Which biaxial strain in the (0001) plane gives ScZnInO4 (R3m) an effective hole mass of 2.294 mₑ, within 0.030 mₑ? Runs with optB86b-vdW in VASP are used to find it. Before these calculations, all structures had been relaxed with r2SCAN. Runs are available only at -2, -1, 0 and +1 %.

Starting at 0 %, the calculation gives 1.965 mₑ.

This lies below the target. A single run cannot show the trend, so the next run is at -2 %. The result is 1.618 mₑ.

The last two runs, joined by a straight line, point to about +1.9 %. The next run is at +1 %, the nearest setting. It gives 2.278 mₑ.

The search finished after three runs. The last result is within the tolerance.

Below is a table of all runs from this description, listed in order of execution.

| strain (%) | hole mass (mₑ) |
|---|---|
| 0 | 1.965 |
| -2 | 1.618 |
| 1 | 2.278 |